The search described below seeks the share of Au replaced by Pt at which AgAu4 (P-1) has a volume per atom of 16.9 Å³, within 0.1 Å³, with every run done with EAM in LAMMPS. Runs are available at 0, 25, 62.5, 75 and 100 % and at no other settings, which means the setting in question can only be one of these.

At 100 %, the first value obtained is 15.1 Å³. The first run sat at one end of the available settings, and its value came out too low. That left settings on one side only, so the search moved to 62.5 %, which gave 15.6 Å³. Continuing in the same direction, the next run at 25 % gives 16.4 Å³. Drawing a straight line through the two most recent points puts the target at roughly 2 %, and the run at 0 %, the nearest available setting, yields 16.9 Å³. Since the value is within the tolerance, the search ends at this run, having used four runs in total.